Using LDA in CP2K, runs at several settings of share of Si replaced by Sb are made until the distance to the site's neighbours of Si4C (I-4m2) lies within 0.010 Å of 2.257 Å. The setting must be one of 0, 2.5, 6.25 and 12.5 %, as no other runs are possible.

To begin, 6.25 % is tried, giving 2.466 Å. The result lies above the target. To find the direction, a second run is made at 12.5 %: 2.509 Å. Wrong direction: the value moved away from the target, so 0 % is tried on the other side and gives 2.260 Å. The search therefore ends here, after three runs, with a result close enough to 2.257 Å.